### Crystals that contain boron screened for a wanted mean nearest-neighbour distance

Among 14 crystals that contain boron, we looked for a mean nearest-neighbour distance of 1.5004 Å, within 0.0200 Å. The mean nearest-neighbour distance was computed with PBEsol in VASP for one candidate at a time. The table lists the mean atomic mass of each candidate, which was already known.

| candidate | structure | mean atomic mass (u) |
|---|---|---|
| SiBPN4 | R3 | 18.0 |
| Co2NiPtB4 | Pm | 51.9 |
| B4SbP3 | P-43m | 32.2 |
| BAsPN | P3m1 | 32.7 |
| AlAuIr3B7 | Pm | 73.0 |
| Hf3Nb3B4 | Amm2 | 85.7 |
| GdB6 | Pm-3m | 31.7 |
| Al3B2P5 | R3m | 25.7 |
| Sc3Al2BN6 | Amm2 | 23.6 |
| WB2 | P6/mmm | 68.5 |
| TaNbB2 | Amm2 | 73.9 |
| Pt4B3 | C2/c | 116.1 |
| HfFeB | P-62m | 81.7 |
| Na3BSe2S | Cc | 38.5 |

We guided the choice by a trend seen in earlier results for crystals that contain boron. Those with a higher mean atomic mass mostly show a larger mean nearest-neighbour distance.

The first calculation, for Co2NiPtB4, gives 1.9642 Å. To lower the result, we chose Sc3Al2BN6, whose mean atomic mass is lower (23.6 u). This gives 1.8510 Å. The value is too high. The next candidate, SiBPN4, has a lower mean atomic mass of 18.0 u and gives 1.4977 Å. It is therefore the crystal we were looking for. The search took three runs.